For HgI (I4/mmm), the pressure is sought that gives a minimum direct gap of 1.800 eV, with a tolerance of 0.010 eV. All runs use LDA (VWN) in FLEUR. Structural relaxation preceded these calculations and was done with r2SCAN+D3(BJ). No setting other than 0, 1, 2 and 3 GPa can be used in the runs.

First setting: 2 GPa. Result: 1.599 eV. With the result below the target and only one point available, a probe at 1 GPa follows and yields 1.678 eV. A straight line through the last two runs reaches the target at about -0.5 GPa. The nearest available setting is 0 GPa, which gives 1.794 eV. The value is within the tolerance, which ends the search after three runs.